This page records a search for the pressure that brings the band gap of SeCO (R3m) to 4.84 eV (tolerance 0.05 eV), using HISS as implemented in the unnamed plane-wave code. The crystal structures used here had previously been relaxed with HSE06+D3. Only the following settings can be computed: 0, 1, 2 and 4 GPa.

At 0 GPa, the initial calculation yields 5.73 eV. With the first run at the outermost setting and its value too high, only settings on the opposite side are left to consider. The next run, at 2 GPa, gives 5.15 eV.

From a linear estimate based on the last two runs, about 3.1 GPa is expected to give the target. The calculation is therefore run at 4 GPa and returns 4.81 eV. As this lies within the tolerance around the target value, 4.84 eV, the search stops here after three runs.

The complete set of runs, in the order in which they were made, is given in the following table.

```
pressure (GPa)  band gap (eV)
0                        5.73
2                        5.15
4                        4.81
```